For Si3GeO8 (Cmmm), the biaxial strain in the (010) plane is varied until the density comes within 0.020 g/cm³ of 4.780 g/cm³, with each setting calculated in the unnamed plane-wave code at the PBE level. Only the settings -3, -1.5, 0, +1.5 and +3 % are available for runs.

At +1.5 %, a value of 4.547 g/cm³ is obtained in the first run. So far the result is too low. It is known that stretching a crystal usually lowers its density. The search is therefore moved to -1.5 %, and 4.788 g/cm³ is obtained. With this result inside the tolerance, the search is complete after two runs.